On the pressure required for a prescribed lattice parameter c of ZrOs2 (P6_3/mmc)

This study seeks the pressure that brings the lattice parameter c of ZrOs2 (P6_3/mmc) to 8.5490 Å, within 0.0020 Å, by means of r2SCAN calculations with VASP. Runs could be performed exclusively at 0, 1.5, 3 and 4.5 GPa, and no intermediate settings were considered.

An initial calculation at 0 GPa yields 8.5824 Å. The value obtained so far is too high. Since pressure usually shortens the lattice parameters, the next run used 3 GPa, which gave 8.5494 Å. This falls within the tolerance, and the search is accordingly concluded.